**Finding a target band gap among crystals of space group I4/mmm that contain fluorine**

Question: which of 10 crystals of space group I4/mmm that contain fluorine has a band gap of 6.9 eV, within 0.2 eV? Method: HSE06@PBE in GPAW, one candidate per run. Structures were relaxed beforehand with r2SCAN. The mean atomic mass of each candidate is already known and listed below.

| candidate | mean atomic mass (u) |
|---|---|
| Bi2Cl5F | 76.78 |
| LuYCl2F4 | 51.35 |
| Rb2HgF4 | 63.93 |
| Cs2InAgCl4F2 | 66.83 |
| Au5Cl4F | 114.56 |
| Cs2SiCl2F4 | 48.98 |
| Cd4CF4 | 59.74 |
| Cs2InAgCl2F4 | 63.54 |
| K2MgF4 | 25.50 |
| Ag5Cl4F | 70.01 |

Among crystals of space group I4/mmm that contain fluorine, those with a higher mean atomic mass mostly have a smaller band gap. The search uses this as a guide.

Starting with Rb2HgF4 gives 3.7 eV. Too low. K2MgF4 is chosen next for its lower mean atomic mass of 25.50 u. The result is 8.9 eV. The last two points, joined by a straight line, reach the target near a mean atomic mass of 40.28 u. Cs2SiCl2F4 is the nearest candidate left (48.98 u). It gives 7.0 eV. This crystal is the one sought. The search ends.